**Locating a crystal with a given maximum zone-centre phonon frequency without LO shift among crystals of space group I4/mmm**

Which of 14 crystals of space group I4/mmm has a maximum zone-centre phonon frequency without LO shift of 1658 cm⁻¹, within 40 cm⁻¹? This is found by calculations with PBE+D3(BJ) in CP2K 2026.2, one candidate at a time. The mean nearest-neighbour distance of each candidate is known from earlier calculations. The values are listed below.

| candidate | mean nearest-neighbour distance (Å) |
|---|---|
| Al3In | 2.9582 |
| Sb2TeS2 | 2.8575 |
| Bi2SeO2 | 2.5378 |
| In2TeS2 | 2.8302 |
| Al3Cu | 2.7339 |
| InPb2 | 3.3940 |
| Al3Sn | 2.9810 |
| SrAl4 | 2.7729 |
| In2Se | 3.1431 |
| Ga2TeS2 | 2.6713 |
| K3BrCl2 | 3.1489 |
| Ag2Se | 2.7411 |
| LaB2 | 1.9267 |
| LaC2 | 1.7365 |

Earlier results are available for crystals of space group I4/mmm. They show that those with a larger mean nearest-neighbour distance mostly have a lower maximum zone-centre phonon frequency without LO shift, and the candidates are chosen accordingly.

For Al3Sn, taken first, a maximum zone-centre phonon frequency without LO shift of 253 cm⁻¹ is found. The value is too low. The next candidate, LaC2, has a smaller mean nearest-neighbour distance (1.7365 Å). For it, 1673 cm⁻¹ is obtained. This crystal meets the requirement. The search is finished after two runs.